We seek the pressure at which the volume per atom of V2O3 (R-3m) equals 14.83 Å³ to within 0.20 Å³. The calculations use PBEsol as implemented in GPAW 26.7.0. Runs are limited to 0, 2, 4 and 8 GPa, and no intermediate settings are available.

A first calculation is made at 2 GPa and gives 17.31 Å³. So far the value is too high. It is known that pressure lowers the volume per atom. The search therefore moves to 4 GPa, which gives 16.43 Å³. Drawing a straight line through the two most recent points gives about 7.6 GPa for the target. The closest setting we can use is 8 GPa, and it yields 14.82 Å³. The result is within the tolerance of the target value, so no further runs are needed.